# Density of WMoTe4 (P-6m2) as a function of pressure

The task is to find the pressure at which the density of WMoTe4 (P-6m2) reaches 9.206 g/cm³, within 0.050 g/cm³. rev-vdW-DF2 calculations in CP2K provide the answer. The setup permits calculations at 0, 1.5, 3, 4.5 and 6 GPa and at no other settings.

At 0 GPa, the first run yields 8.275 g/cm³. The current result is too low, and pressure raises the density. The search therefore tries 3 GPa next and obtains 8.820 g/cm³. The straight line through the two latest runs hits the target at about 5.1 GPa. We take 4.5 GPa, the nearest setting, and obtain 9.030 g/cm³. The linear estimate from the last two runs puts the target near 5.8 GPa. We run the closest setting, 6 GPa, and get 9.214 g/cm³. That meets the target of 9.206 g/cm³ within the tolerance, and the search stops.

The runs described above appear below in chronological order.

| pressure (GPa) | density (g/cm³) |
|---|---|
| 0 | 8.275 |
| 3 | 8.820 |
| 4.5 | 9.030 |
| 6 | 9.214 |